At which thickness of a film with (010) faces does the mean nearest-neighbour distance of Zr2HfTiN2 (Amm2) come to 2.148 Å, within 0.001 Å? This is answered with calculations using PBEsol in VASP. The choice is limited to 3.8, 7.6, 11.4 and 15.2 Å, because runs were possible only at these settings.

The search begins at 15.2 Å, and the result there is 2.158 Å. With the first run at the limit of the range and its value too high, only the settings on the far side were left to try. 7.6 Å came next and gave 2.148 Å. This is within the tolerance, so the search ended after two runs.